Target: an electron affinity of 3.63 eV, within 0.03 eV. Candidates: 12 films with (11-20) faces that contain tellurium. I calculate them one by one with PBEsol, in GPAW 26.7.0.

I start from the band gaps calculated earlier for each candidate.

<table>
<tr><th>candidate</th><th>crystal structure</th><th>film</th><th>band gap (eV)</th></tr>
<tr><td>GeTe(11-20)</td><td>R3m</td><td>4.2 Å</td><td>0.37</td></tr>
<tr><td>Mg3HgTe3S(11-20)</td><td>P3m1</td><td>6.7 Å</td><td>1.93</td></tr>
<tr><td>Cd2TeSe(11-20)</td><td>R3m</td><td>4.5 Å</td><td>1.92</td></tr>
<tr><td>TlBiTeSe(11-20)</td><td>R3m</td><td>4.4 Å</td><td>1.22</td></tr>
<tr><td>GaAgTeSe(11-20)</td><td>P3m1</td><td>3.8 Å</td><td>1.72</td></tr>
<tr><td>ZnHgTeSe(11-20)</td><td>R3m</td><td>6.5 Å</td><td>1.03</td></tr>
<tr><td>InAuTe2(11-20)</td><td>P3m1</td><td>4.5 Å</td><td>1.44</td></tr>
<tr><td>CdSiTeC(11-20)</td><td>P3m1</td><td>7.7 Å</td><td>0.41</td></tr>
<tr><td>MgZnTe2(11-20)</td><td>R3m</td><td>8.8 Å</td><td>2.09</td></tr>
<tr><td>AgSbTe2(11-20)</td><td>R-3m</td><td>4.3 Å</td><td>0.64</td></tr>
<tr><td>Sn2PbTe2Se(11-20)</td><td>P3m1</td><td>8.8 Å</td><td>0.59</td></tr>
<tr><td>MgTe(11-20)</td><td>–</td><td>9 Å, Te at the surface</td><td>2.69</td></tr>
</table>

Among films with (11-20) faces that contain tellurium, a larger band gap has mostly gone with a smaller electron affinity in earlier results. This guides my choice. I start with CdSiTeC(11-20). Its electron affinity comes out at 4.29 eV. That is above the target. Next is Mg3HgTe3S(11-20), with a larger band gap of 1.93 eV. Result: 3.58 eV. A straight line through the last two results puts the target at a band gap of about 1.82 eV. Of those left, Cd2TeSe(11-20) comes nearest, at 1.92 eV. It gives 3.61 eV. That is the crystal sought. I needed three runs to find it.